**Searching crystals of space group Imm2 for a given minimum direct gap**

Which of these 14 crystals of space group Imm2 has a minimum direct gap of 4.85 eV, within 0.20 eV? The minimum direct gap is calculated with LAK in VASP, one candidate at a time. The crystal structures were relaxed with PBEsol before these calculations.

To guide the choice, the mean atomic mass is known for all candidates:

\begin{tabular}{lr}
\hline
candidate & mean atomic mass (u) \\
\hline
MgZn2Te3 & 89.64 \\
SrHfAl2O6 & 41.61 \\
AlGaInSb3 & 96.13 \\
AlIn2N3 & 49.77 \\
Ga3Sb2As & 87.94 \\
BaHfAl2O6 & 46.58 \\
Mg2Hg3Te5 & 128.84 \\
SnPb2TeSe2 & 136.44 \\
TaNbN2 & 75.47 \\
Mg2Hg3Se5 & 104.52 \\
Mg2Hg3S5 & 81.07 \\
Ga3In2As3P2 & 72.55 \\
Mg3TeSeS & 51.92 \\
Si5Sn & 43.19 \\
\hline
\end{tabular}

In earlier results for crystals of space group Imm2, the ones with a higher mean atomic mass mostly had a smaller minimum direct gap. This serves as a guide for the search.

1. A first calculation for Si5Sn yields a minimum direct gap of 1.10 eV.
2. Too low. Moving to a lower mean atomic mass, the next choice is SrHfAl2O6 (41.61 u), which yields 4.76 eV.

The result falls within the tolerance, so this crystal is the answer and no more candidates need checking.